Which of 10 crystals that contain platinum has a mean nearest-neighbour distance of 2.6176 Å, within 0.0100 Å? We calculate the mean nearest-neighbour distance for one candidate at a time, with EAM in LAMMPS.

The mean atomic mass of every candidate is already known. The table lists it.

| candidate | mean atomic mass (u) |
|---|---|
| Fe3NiPdPt (P3m1) | 88.0 |
| AuPt (R-3m) | 196.0 |
| Fe8Co7Pt (P4/mmm) | 65.9 |
| FeCoNi4Pt2 (Pmmm) | 92.5 |
| PdPt (P4/nmm) | 150.8 |
| Au3Pt3Mo2 (P4mm) | 171.0 |
| Co3PdPt2 (P4/mmm) | 112.2 |
| FeCo2Pt (P2/m) | 92.2 |
| NiPt (P4/mmm) | 126.9 |
| Fe3Ni5Pt8 (Amm2) | 126.4 |

For crystals that contain platinum, earlier results link the two properties: when the mean atomic mass is higher, the mean nearest-neighbour distance is mostly larger. We choose candidates with this in mind.

The first candidate is Fe8Co7Pt. Its mean nearest-neighbour distance comes out as 2.4522 Å. The value falls short. We choose Co3PdPt2, whose mean atomic mass of 112.2 u is higher. The calculation yields 2.6143 Å. This crystal fits the target of 2.6176 Å. We end the search here.